The aim is to determine the biaxial strain in the (110) plane for which BaSrHf2O6 (P4/mmm) attains a mean nearest-neighbour distance of 2.2664 Å, within a tolerance of 0.0010 Å. The calculations are carried out in Quantum ESPRESSO 7.5 with PBE. Calculations are available only at the following settings: -0.8, 0, +0.8 and +1.6 %.

The first run, at 0 %, gives 2.2534 Å.

So far the result is too low. It is known that stretching a crystal usually moves its atoms apart. The search therefore moves to +1.6 %, which yields 2.2660 Å.

The result is within the tolerance, so no further run is needed. In total, two runs were made.